Finding a given minimum direct gap among crystals that contain tantalum

A minimum direct gap of 1.6 eV, within 0.1 eV, is sought among 11 crystals that contain tantalum. The minimum direct gap of each candidate is obtained separately from a vdW-DF-cx calculation in SIESTA.

Earlier calculations have already provided the mean nearest-neighbour distance of every candidate, summarised in the table that follows.

```
candidate	structure	mean nearest-neighbour distance (Å)
LiTaCu2S4	P-42m	2.3458
TaPb2BiO6	Pmm2	2.1015
Ca2LuTaO6	P4/mmm	2.1424
TaCu3S4	P-43m	2.3358
K3TaO8	I-42m	1.8584
Ca2TaAlO6	P4/mmm	2.0423
NaTaS3	R3c	2.4019
TaNbO5	P2_1/m	1.8889
LiTaS3	R3c	2.3673
Ta2O5	Cmmm	1.9388
TaSn2BiO6	R-3	2.1278
```

Within crystals that contain tantalum, previous results suggest that a larger mean nearest-neighbour distance usually comes with a smaller minimum direct gap, so the mean nearest-neighbour distance serves as a guide.

The search opens with Ca2TaAlO6, for which the result is 2.2 eV. To bring the result down, a crystal with a larger mean nearest-neighbour distance is needed, and Ca2LuTaO6, with a mean nearest-neighbour distance of 2.1424 Å, gives 0.5 eV. Following a straight line through the last two results, the target should lie at a mean nearest-neighbour distance of about 2.0776 Å. The nearest candidate still available is TaPb2BiO6, with 2.1015 Å, and it gives 1.5 eV. The result lies within the allowed deviation from the target, and this crystal ends the search.